Which of 8 crystals that contain phosphorus has a volume per atom of 17.1 Å³, within 0.6 Å³? The volume per atom is calculated with PBE in VASP 6.6.1, one candidate at a time.

Known for all candidates is the mean atomic mass, listed here:

| candidate | structure | mean atomic mass (u) |
|---|---|---|
| AlGa2P3 | Cm | 43.23 |
| MoP2O8 | Pnnm | 25.99 |
| Nd2Fe12P7 | P-6 | 55.97 |
| In4AsP3 | I2_12_12_1 | 78.39 |
| Al12SbAs8P3 | Cm | 47.41 |
| LuFeB3P | Pbam | 49.04 |
| K2CdPbSbP | Pc | 91.76 |
| AlGa3SbAs2P | Pm | 67.34 |

Among crystals that contain phosphorus, a higher mean atomic mass mostly goes with a larger volume per atom, according to earlier results. The choice of candidate follows this.

Calculated first, AlGa3SbAs2P gives a volume per atom of 24.5 Å³. That lies above the target. Choosing a lower mean atomic mass leads to Al12SbAs8P3, at 47.41 u, which gives 23.3 Å³. That is too high, so a crystal with a lower mean atomic mass comes next: MoP2O8, with 25.99 u. It gives 13.9 Å³. The value falls short, so the next candidate has a higher mean atomic mass: AlGa2P3 (43.23 u), giving 20.9 Å³. Going by the results so far and the rule that guided the search, the wanted crystal should have a mean atomic mass between 25.99 u and 43.23 u. None of the untried candidates lies in that range, so the search ends here. The closest result came from MoP2O8, with 13.9 Å³.